At which biaxial strain in the (0001) plane does C (R-3m) have a mean nearest-neighbour distance of 1.4005 Å, to within 0.0030 Å? Calculations with rev-vdW-DF2 in VASP are used to answer this. Runs are possible only at the following settings: -4.5, -3, -1.5 and 0 %.

A first run at -4.5 % comes out at 1.3595 Å. So far the result is too low. It is known that stretching a crystal usually moves its atoms apart. Following this, the search moves to -1.5 % and obtains 1.4022 Å. Here the result falls within the tolerance around the target 1.4005 Å, and the search ends. By interpolation, the value would be exactly 1.4005 Å at about -1.62 %.